Calculations (PBE, Quantum ESPRESSO 7.5) are used to find at which biaxial strain in the (0001) plane the in-plane stress of MoN (P6_3/mmc) equals 10.69 GPa, to within 2.00 GPa. No settings other than -3, -1.5, +1.5 and +3 % can be run.

The first run is made at -3 %. Result: -23.51 GPa. The value so far is too low. Since more stretching needs more tensile stress, the next setting was taken on the side this indicates: +1.5 %, which gave 9.67 GPa. The value is within the tolerance, and the search was stopped here, after two runs.